The biaxial strain in the (010) plane is sought at which Zn2CdHg2S5 (Imm2) has a density of 5.953 g/cm³, within 0.010 g/cm³, using calculations with Stillinger-Weber in LAMMPS. No settings other than -1.5, -0.75, 0, +0.75 and +1.5 % were accessible to the calculations.

The first run, at -0.75 %, gives 5.898 g/cm³.

The result is too low, and because stretching a crystal usually lowers its density, the search moves to -1.5 %, where the value is 5.950 g/cm³. This falls within the tolerance, which concludes the search.